The goal is to find the biaxial strain in the (001) plane at which the maximum zone-centre phonon frequency without LO shift for LiInTe2 (I-42d) comes to 279 cm⁻¹, within 2 cm⁻¹. I ran PBE calculations in VASP at several settings. Only 0, +1.5, +3 and +4.5 % are available as settings for the runs, so intermediate values can't be checked directly.

At +4.5 %, the first calculation comes out at 266 cm⁻¹. That first value was too low, and because it came from the setting at the edge of the range, there's just one direction left to try. +3 % came next and gave 278 cm⁻¹. Good enough, as it's inside the tolerance, and the search ends there.